Here the question is at which biaxial strain in the (001) plane the band gap of KF (rock salt) comes to 6.30 eV (within 0.02 eV). Calculations with PBEsol+D3(BJ) in SIESTA provide the answer. Runs are available at -1, 0, +1 and +2 % and at no other settings.

The first run, at 0 %, gives 6.36 eV. Since the result is too high and one run alone does not show the direction, a second run followed at -1 %. It yields 6.44 eV. The linear estimate based on the last two runs is about +0.8 %. Running at +1 %, the nearest setting on offer, gives 6.26 eV. No available setting meets the tolerance. The target of 6.30 eV lies between the results for the neighbouring settings 0 % and +1 %, but neither is close enough. The nearer of the two is +1 %, at 6.26 eV, and a straight line between the two results reaches the target at about +0.6 %.